Finding a crystal with a chosen maximum zone-centre phonon frequency without LO shift among crystals of space group Cm

Which of these 12 crystals of space group Cm has a maximum zone-centre phonon frequency without LO shift of 388.8 cm⁻¹, within 20.0 cm⁻¹? We find out by running PET-OMAD-S+D3(BJ) in UPET on one candidate at a time. Earlier calculations already give the bulk modulus of each candidate, so we list them here.

| candidate | bulk modulus (GPa) |
|---|---|
| Ga5SbAs4 | 65 |
| Ga6SbAsP4 | 75 |
| Al2Ga3InN6 | 182 |
| Al4Te2SeS | 34 |
| Al5GaSb2P4 | 73 |
| W3MoSe2S6 | 80 |
| ScGa2In3P6 | 72 |
| Si5PbC6 | 196 |
| MoTeSe | 69 |
| Al4Ga2AsP5 | 84 |
| Sc3Al3In2N8 | 180 |
| MgZnCd2S4 | 66 |

Earlier results for crystals of space group Cm show that those with a higher bulk modulus mostly have a higher maximum zone-centre phonon frequency without LO shift. We use that to pick which candidate to try.

1. We try Ga5SbAs4 first and find 266.5 cm⁻¹.
2. Since we're below the target, we try Al4Ga2AsP5, with its higher bulk modulus of 84 GPa. It gives 450.9 cm⁻¹.
3. A straight line through the last two results puts the target at a bulk modulus of about 78 GPa. Of the crystals left, W3MoSe2S6 comes nearest, at 80 GPa, and gives 439.7 cm⁻¹.
4. That is too high, so we pick a crystal with a lower bulk modulus: MgZnCd2S4, at 66 GPa, which gives 362.9 cm⁻¹.
5. Fitting a straight line to the last two results, we land at a bulk modulus of roughly 71 GPa. Among those left, ScGa2In3P6 is closest with 72 GPa, and it gives 385.6 cm⁻¹.

The calculation for ScGa2In3P6 gives 385.6 cm⁻¹, and that meets the target.